Which of 10 crystals that contain zinc has a formation energy of -1.292 eV/atom, within 0.070 eV/atom? The formation energy is calculated for one candidate at a time with PBEsol in Quantum ESPRESSO 7.5. The table lists the volume per atom of each candidate, taken from earlier calculations.

| candidate | structure | volume per atom (Å³) |
|---|---|---|
| ZnGa4 | P4/nbm | 17.62 |
| ZnCu2O4 | I4_1/amd | 10.80 |
| Mg5ZnS6 | C2/m | 17.10 |
| Mg2Zn3O5 | Imm2 | 11.82 |
| ZnCu2GeTe2Se2 | P1 | 23.89 |
| Zn3HgTe4 | R3m | 29.56 |
| LaZnNi | P-62m | 18.94 |
| Mg6ZnO7 | R-3m | 9.41 |
| ZnCd3Te4 | P3m1 | 32.74 |
| MgZnO2 | I4_1/amd | 9.53 |

Among crystals that contain zinc, a larger volume per atom has mostly gone with a higher formation energy in earlier results, and the search uses this. The first calculation, for Mg2Zn3O5, gives a formation energy of -1.941 eV/atom. This is too low, so the next candidate has a larger volume per atom: Mg5ZnS6, at 17.10 Å³. It gives -1.333 eV/atom. With this result, the crystal fits the target of -1.292 eV/atom, and no further candidates are needed. The search took two runs.